For GeSnBi4Te8 (single layer), the strain along the line at right angles to a shortest lattice vector under uniaxial stress was varied to bring the electron affinity to 4.196 eV, within 0.009 eV. Each run was an HSE06@PBE calculation in GPAW. The crystal structures used here had been relaxed beforehand with PBE. Calculations could be done only for the settings 0, +0.75, +1.5 and +3 %, and no values between or beyond these were available.

The first run, at 0 %, gave 4.171 eV. With the first result too low at the outermost setting, only one direction was left to search. I then ran +1.5 %, and it gave 4.268 eV. The target lay between the results at 0 % and +1.5 %, so the next run was at +0.75 %, between the two. It gave 4.217 eV. The search stopped with no setting inside the tolerance. Between the neighbouring settings 0 % and +0.75 % the result passed 4.196 eV, but neither point was near enough. The closest was +0.75 %, which gave 4.217 eV. Drawing a straight line between the two results gave roughly +0.41 % for the target.